Among 9 crystals of four elements, we look for one with a refractive index within 0.1 of 1.8. Calculations with LDA in VASP 6.6.1 are run for one candidate at a time. The minimum direct gap of the candidates, from earlier calculations, is as follows.

| candidate | minimum direct gap (eV) |
|---|---|
| Ba2ZrTiO6 (P4mm) | 1.96 |
| Mg3CdSe3S (R3m) | 2.03 |
| Ba2CaWO6 (I4/m) | 2.93 |
| CaCdSi2O6 (C2/c) | 3.89 |
| SiGeSe2S2 (C2) | 1.60 |
| ZrTiSn2O6 (P4mm) | 1.54 |
| AlGaAsP (Pmm2) | 1.32 |
| YScInN3 (Imm2) | 1.40 |
| BaLiTeF (P4/nmm) | 2.50 |

Among crystals of four elements, a larger minimum direct gap mostly goes with a lower refractive index, according to earlier results. We use this to choose the next candidate. We begin with BaLiTeF. Its refractive index comes out as 2.2. Since the value is too high, we choose Ba2CaWO6, whose minimum direct gap is larger, at 2.93 eV. Its result is 2.2. This is too high, so the next candidate should have a larger minimum direct gap: CaCdSi2O6, with 3.89 eV. It gives 1.8. This crystal meets the target of 1.8 within the tolerance, so it is the one we wanted.